## Tuning the transverse strain of AlIn3Cu4O8 (P2/m) by strain along [001] under uniaxial stress

At which strain along [001] under uniaxial stress does the transverse strain of AlIn3Cu4O8 (P2/m) come to -0.36 %, within 0.04 %? I used r2SCAN calculations in VASP to find out. Calculations are possible at -1, -0.5, +0.5 and +1 % only, and at no other setting.

At -0.5 %, the first run gives 0.20 %. So far the value is too high. Since a crystal that is stretched in one direction usually shrinks across it, I moved to +1 %, which gives -0.39 %. With this result the search is finished, after two runs in total. From an interpolation between the runs, I estimate that exactly -0.36 % is reached near +0.924 %.